PBE+D3(BJ) calculations in Quantum ESPRESSO, done one candidate at a time, are used to find which of 11 sheets that contain selenium has a minimum direct gap within 0.1 eV of 1.1 eV. The following table collects the mean nearest-neighbour distance of the candidates, as obtained in earlier calculations.

| candidate | form | mean nearest-neighbour distance (Å) |
|---|---|---|
| Ga2SeS | 4 layers | 2.41 |
| Al2TeSe | 4 layers | 2.55 |
| Bi2Se3 | 2 layers | 2.90 |
| SiSeS | single layer | 2.37 |
| In4Se3S | single layer | 2.61 |
| InSbSe3 | 2 layers | 2.77 |
| Bi2Se2S | parallel, Se over S | 2.87 |
| Bi2Te2Se | parallel, Te over Bi | 3.05 |
| Bi4TeSe5 | 2 layers | 2.92 |
| Sb2Te2Se | parallel, Te over Sb | 2.95 |
| InSe | 4 layers | 2.69 |

Among sheets that contain selenium, a larger mean nearest-neighbour distance has mostly gone with a smaller minimum direct gap in earlier results. This guides which candidate to try next. We start with Bi2Se3, which gives 0.5 eV. Because the last result is too low, the next choice is Al2TeSe, a crystal with a smaller mean nearest-neighbour distance (2.55 Å). It gives 1.4 eV. From a straight line through the two most recent results, the target corresponds to a mean nearest-neighbour distance of about 2.67 Å. The closest remaining crystal is InSe (2.69 Å), with a result of 1.3 eV. The result is too high. Going to a larger mean nearest-neighbour distance leads us to InSbSe3 (mean nearest-neighbour distance 2.77 Å), with a result of 0.8 eV. The outcome of this search is negative. Based on the results in hand and on the rule that steered the choice of candidates, we expected the right crystal to have a mean nearest-neighbour distance somewhere between 2.69 Å and 2.77 Å. The remaining candidates all lie outside that range, so no further run was set up. Of the crystals computed, InSe gave the nearest value, 1.3 eV.